### Adjusting share of Ga replaced by Al to reach a set band gap for Ga2O3 (C2/m)

PBEsol calculations in VASP are used to find at which share of Ga replaced by Al the band gap of Ga2O3 (C2/m) equals 4.538 eV, within 0.100 eV. Calculations can be carried out only at the following settings: 0, 25, 50, 75 and 100 %.

A first run at 25 % yields 2.635 eV. This is too low, and one run does not show which way to go, so a second run is made at 0 %. It gives 2.207 eV. Since the last step went the wrong way, the next run is made at 75 % instead, giving 3.812 eV. This moved toward the target without reaching it, so 100 % is tried next and gives 4.536 eV. The search is complete, since this value is within the tolerance.